**Search among crystals of space group P4/mmm for a specified value of the band gap**

Calculations with vdW-DF-cx in VASP 6.6.1 are used to find, among 10 crystals of space group P4/mmm, a crystal whose band gap equals 2.271 eV to within 0.090 eV. Only one candidate is calculated at a time. The structures used here were obtained from a previous relaxation with PBEsol.

The table below summarizes the mean atomic mass of each candidate, which does not need to be calculated.

```
candidate  mean atomic mass (u)
PbSnS2                       98
ScInN2                       47
Sr2HfTiO6                    50
HfTiPb2O6                    74
TiMoTe4                     109
Sc2V2CuPt                    75
Al5Rh2Ru3                    64
Sc2V2CoCu                    52
Ba2HfTiO6                    60
YAl7N8                       24
```

In earlier results for crystals of space group P4/mmm, the mean atomic mass and the band gap mostly change in opposite directions. This relation, limited to crystals of space group P4/mmm, served as a guide in the search. For TiMoTe4, the first candidate, the band gap is calculated to be 0.000 eV. As the value falls short of the target, a candidate with a lower mean atomic mass is chosen, namely Ba2HfTiO6 (60 u), which yields 2.313 eV. Ba2HfTiO6 meets the target with 2.313 eV, after two runs.